The task was to find a crystal with an electron affinity of 4.41 eV, within 0.20 eV, among 16 films with (110) faces. Calculations used PBEsol in SIESTA, one crystal after another.

Each candidate had a mean nearest-neighbour distance from previous calculations. These values are listed below.

| candidate | crystal structure | film | mean nearest-neighbour distance (Å) |
|---|---|---|---|
| BiVO4(110) | I4_1/amd | 7.7 Å | 1.827 |
| ZnGeAs2(110) | I-42d | 6.1 Å | 2.440 |
| Pb5Te2Se3(110) | C2/m | 8.3 Å | 2.935 |
| RbBr(110) | rock salt | 9.7 Å | 3.319 |
| Cs2PtBr4F2(110) | – | 8 Å, F at the surface | 2.469 |
| MgScGa(110) | – | 9 Å, Sc at the surface | 2.734 |
| ZnSe(110) | zinc blende | 10.1 Å | 2.431 |
| HgS(110) | zinc blende | 16.6 Å | 2.499 |
| GaAgSe2(110) | I-42d | 6.4 Å | 2.441 |
| CdF2(110) | fluorite | 3.9 Å | 2.235 |
| Cs2PtBr6(110) | – | 8 Å, Br at the surface | 2.727 |
| BaTe(110) | rock salt | 4.9 Å | 3.282 |
| GaCuSe2(110) | I-42d | 7.9 Å | 2.391 |
| NiS2(110) | Pa-3 | 3.9 Å | 2.128 |
| GaAs(110) | zinc blende | 8.0 Å | 2.456 |
| Na2ClF(110) | P4/mmm | 13.3 Å | 2.480 |

Among films with (110) faces, a larger mean nearest-neighbour distance had mostly gone with a smaller electron affinity in earlier results. We used this to choose.

The first candidate was MgScGa(110). Its electron affinity came out as 3.44 eV.

The value fell short, so we moved to a smaller mean nearest-neighbour distance. GaAs(110), at 2.456 Å, gave 3.87 eV.

The linear estimate gave a mean nearest-neighbour distance of about 2.107 Å. NiS2(110), at 2.128 Å, was the nearest candidate left. Its result was 5.20 eV.

From the last two results, a straight line pointed to a mean nearest-neighbour distance near 2.323 Å. We took GaCuSe2(110), whose mean nearest-neighbour distance was 2.391 Å. It gave 4.06 eV.

A straight line through the last two results put the target at a mean nearest-neighbour distance of about 2.310 Å. Of the crystals left, CdF2(110) came nearest, with 2.235 Å. It gave 4.56 eV.

That result lay within the tolerance. This was the crystal looked for, found after five runs.